Locating a crystal with a given ionisation energy among films that contain oxygen

Using GPAW with PBE0@PBE, we calculate the ionisation energy of 16 films that contain oxygen, one at a time, looking for a value of 7.8 eV within 0.2 eV. Each crystal structure was first relaxed with PBEsol, and the calculations were then performed on the relaxed structures.

Earlier calculations have already provided the band gap for all the candidates, which are listed here.

| candidate | crystal structure | film | band gap (eV) |
|---|---|---|---|
| TaAgO3(11-20) | R-3c | 5.5 Å | 4.534 |
| CO2(0001) | P3_121 | 7.7 Å | 8.427 |
| Lu2Si2O7(110) | C2/m | 15.9 Å | 6.706 |
| SiGeN2O(100) | P2_1 | 4.8 Å | 4.859 |
| HfO2(100) | P4_2/nmc | 5.3 Å | 4.935 |
| Ba2HfO4(001) | I4/mmm | 13.3 Å | 4.761 |
| SnSiO4(010) | Cmmm | 12.9 Å | 4.012 |
| AlGaO3(10-11) | R-3 | 8.1 Å | 5.345 |
| Zn3CdO4(010) | Cm | 5.0 Å | 3.633 |
| SiCO4(110) | C222_1 | 4.4 Å | 9.081 |
| LiNbO3(11-20) | R3c | 5.1 Å | 6.219 |
| SiO2(0001) | P3_221 | 5.5 Å | 6.191 |
| CdSnO3(11-20) | R-3 | 8.2 Å | 3.296 |
| MgWO4(001) | P2/c | 9.9 Å | 5.737 |
| HfSiO4(110) | I4_1/amd | 9.3 Å | 7.060 |
| BaSeO3(010) | P2_1/m | 8.5 Å | 5.804 |

Earlier results for films that contain oxygen show that those with a larger band gap mostly have a higher ionisation energy, and we use this to guide the choice. The first candidate is SiO2(0001), whose ionisation energy comes out at 10.0 eV. The value lies above the target, and the next choice is therefore Zn3CdO4(010), with a smaller band gap of 3.633 eV. Its result is 7.7 eV. The target of 7.8 eV is met within the tolerance, so this is the crystal we wanted.